**Screening crystals that contain sulfur for a specified minimum direct gap**

Problem: 12 crystals that contain sulfur are candidates for a minimum direct gap of 3.67 eV, within 0.06 eV. We calculate them one by one with PBEsol in FLEUR. A separate method, rev-vdW-DF2, was used to relax the structures first. The mean atomic mass of each candidate is already known:

| candidate | mean atomic mass (u) |
|---|---|
| InBiS2 (P3m1) | 97.0 |
| Pb2SeS (P4/nmm) | 131.4 |
| WS2 (P6_3/mmc) | 82.7 |
| Ge2SeS (Pmn2_1) | 64.1 |
| P2S3 (Pnma) | 31.6 |
| Sn3Se5S (P3m1) | 87.0 |
| B2CS (P3m1) | 16.4 |
| Ge8Te2Se3S3 (Pm) | 73.1 |
| GeS (Pnma) | 52.3 |
| Ge4Se3S (Pm) | 69.9 |
| Sn5Se6S4 (P-3m1) | 79.7 |
| Pb4Se3S (Pmm2) | 137.2 |

Use the trend found earlier for crystals that contain sulfur: a higher mean atomic mass mostly means a smaller minimum direct gap.

Calculating GeS first yields a minimum direct gap of 1.07 eV. Since the value is too low, B2CS follows, its mean atomic mass being lower at 16.4 u. It yields 3.66 eV. This is the one looked for. It agrees with 3.67 eV within the tolerance.